Search over pressure for a target Fermi velocity in ZnSe (rock salt)

The aim here is to find the pressure at which ZnSe (rock salt) has a Fermi velocity of 5.13 ×10⁵ m/s, within 0.02 ×10⁵ m/s. The Fermi velocity was calculated with PBEsol in PySCF. We did not relax the structures again. They had already been relaxed with r2SCAN. Runs could be performed only at 0, 2, 4 and 8 GPa.

The search begins at 4 GPa, with a result of 5.25 ×10⁵ m/s. The value is above the target. Since one run alone cannot tell us which way to go, we tried 2 GPa next and obtained 5.14 ×10⁵ m/s. The result falls within the tolerance, which completes the search after two runs.